At which share of As replaced by P does the mean nearest-neighbour distance of AlAs (wurtzite) reach 2.376 Å, within 0.005 Å? Calculations with PBEsol in VASP answer this. Runs are possible only at 0, 25, 50, 75 and 100 %.

At 0 %, the first run gives 2.457 Å. Run one used an end setting and came out too high. That leaves settings on one side only. Next is 25 %, which gives 2.417 Å. From the last two runs, a straight line puts the target at about 51 %. The nearest setting is 50 %. There we get 2.393 Å. Draw a straight line through the last two results. It meets the target near 68 %. So the next run is at 75 %, which gives 2.378 Å. The value lies within the tolerance, so we stop.